Using PBEsol in VASP 6.6.1, I calculate the effective hole mass of one candidate at a time, looking among 10 crystals of space group Imm2 that contain phosphorus for a value of 0.220 mₑ within 0.007 mₑ. Known minimum direct gaps from earlier calculations, one per candidate:

```
candidate    minimum direct gap (eV)
Al2Ga3P5                       1.582
Al3SbAsP                       1.094
AlGa2P2N                       0.352
AlGa4In2P7                     1.250
Ga5As2P3                       1.141
AlGa2P3                        1.859
Sn2Pb4P2O13                    1.384
Al5B2P7                        0.783
AlIn2SbP2                      0.300
Al2GaP3                        1.779
```

For crystals of space group Imm2 that contain phosphorus, earlier results show minimum direct gap and effective hole mass mostly rising together: a larger minimum direct gap usually means a larger effective hole mass. I pick candidates accordingly.

The first candidate is AlIn2SbP2, and its effective hole mass comes out as 0.102 mₑ. Too low. I pick Al5B2P7, with a larger minimum direct gap of 0.783 eV, and get 0.326 mₑ. That is too high, so I turn to a crystal with a smaller minimum direct gap: AlGa2P2N, at 0.352 eV. It gives 0.211 mₑ. The search closes without a hit. Aiming at 0.220 mₑ, I expected the wanted minimum direct gap to fall between 0.352 eV and 0.783 eV, following the results so far and the search rule. No candidate left untried falls in that range. My closest result was 0.211 mₑ, for AlGa2P2N.